Tuning the volume per atom of InGaZnO4 (R3m) by pressure

At which pressure does the volume per atom of InGaZnO4 (R3m) come to 11.508 Å³, within 0.030 Å³? Calculations with PBEsol in the unnamed plane-wave code are used to answer this. Results can be obtained for 0, 2.5, 5 and 10 GPa, and for no setting in between or beyond.

The initial run is at 10 GPa. It gives 11.079 Å³. The value so far is too low. Since pressure lowers the volume per atom, the next setting is 5 GPa, which gives 11.354 Å³.

Fitting a straight line to the last two results puts the target near 2.2 GPa. The run is made at 2.5 GPa, the nearest available setting, giving 11.506 Å³. This meets the target within the tolerance. The search ends after three runs.